For H8C13 (P-1), I look for the pressure that brings the lattice parameter c to 15.88 Å, with a tolerance of 0.01 Å. Each run is an r2SCAN+D3(BJ) calculation in the unnamed plane-wave code. For this question, I am limited to 0, 0.5, 1, 1.5 and 2 GPa.

I begin at 0 GPa, which gives 16.17 Å. My result is too high at this point. Since pressure usually shortens the lattice parameters, the next setting should be 1 GPa. It gives 15.86 Å. The target lies between the results at 0 GPa and 1 GPa, so I try 0.5 GPa, which lies between them. It gives 15.92 Å. I have to stop here without a setting that works. The target, 15.88 Å, falls between the results for 0.5 GPa and 1 GPa, and these are adjacent settings. The nearer result belongs to 1 GPa (15.86 Å). Linear interpolation gives about 0.83 GPa for the target.